Task: find which of 11 crystals of 5 elements had a bulk modulus of 80 GPa, within 6 GPa. The bulk modulus was calculated with SevenNet-l3i5 in SevenNet, one candidate at a time. The table below records the volume per atom of the candidates, taken from earlier calculations.

| candidate | volume per atom (Å³) |
|---|---|
| Na6Se2ClO8F (Fm-3m) | 16.067 |
| Ti2CoCu2Pt2Ru (Pmmm) | 13.810 |
| La2HSeSF (P3m1) | 19.837 |
| Ni4SbAsP2S4 (P1) | 15.279 |
| Zr4TaV3C4N4 (P3m1) | 11.388 |
| Zn2Al2GaInO8 (C2/m) | 10.878 |
| GaIn5Sb4AsP (Cm) | 32.393 |
| ZnCu2GeTe3Se (P1) | 26.505 |
| AlGaIn2Te3Se (Immm) | 27.879 |
| In4Si2GeSnO14 (Cm) | 13.335 |
| Sc2AlGaInN5 (C2/m) | 10.908 |

Previous results for crystals of 5 elements had shown that the bulk modulus was mostly lower where the volume per atom was larger. This was used to pick candidates. A first calculation on Sc2AlGaInN5 gave a bulk modulus of 200 GPa. Too high, so a crystal with a larger volume per atom was taken next: La2HSeSF (volume per atom 19.837 Å³). It gave 76 GPa. Its result lay within the tolerance, so this was the crystal looked for. The search ended after two runs.